The task is to find which of 15 crystals of three elements has a maximum zone-centre phonon frequency without LO shift of 739.1 cm⁻¹, within 30.0 cm⁻¹. The maximum zone-centre phonon frequency without LO shift is calculated for one candidate at a time, with GFN1-xTB in tblite. The table shows the mean nearest-neighbour distance for each candidate. These values were obtained in earlier calculations.

| candidate | mean nearest-neighbour distance (Å) |
|---|---|
| HfTi3C4 (C2/m) | 2.11 |
| NbSi3C4 (P-4m2) | 1.94 |
| Al4BiP3 (Amm2) | 2.49 |
| Ga5InAs6 (P3m1) | 2.49 |
| In3AsP2 (Imm2) | 2.59 |
| B3AsP2 (Cmc2_1) | 1.99 |
| Ti2VC3 (Immm) | 2.08 |
| IrRu3O8 (Cmmm) | 1.91 |
| TiSi5N8 (I-4) | 1.77 |
| Al3As2P (Imm2) | 2.38 |
| Si5Ge5Sn2 (Cm) | 2.47 |
| Al3AsP2 (P3m1) | 2.39 |
| Si4SnC7 (P-6) | 1.71 |
| In7P6N (Imm2) | 2.49 |
| FeB3N4 (P-6m2) | 1.53 |

Within crystals of three elements, the maximum zone-centre phonon frequency without LO shift is mostly lower where the mean nearest-neighbour distance is larger. This rule from earlier results directs the search.

Ti2VC3 is calculated first. It gives 591.1 cm⁻¹. This result is too low. A crystal with a smaller mean nearest-neighbour distance is therefore next. This is NbSi3C4, with a mean nearest-neighbour distance of 1.94 Å. It gives 754.6 cm⁻¹. The result matches the target of 739.1 cm⁻¹ within the tolerance. The search ends with this crystal.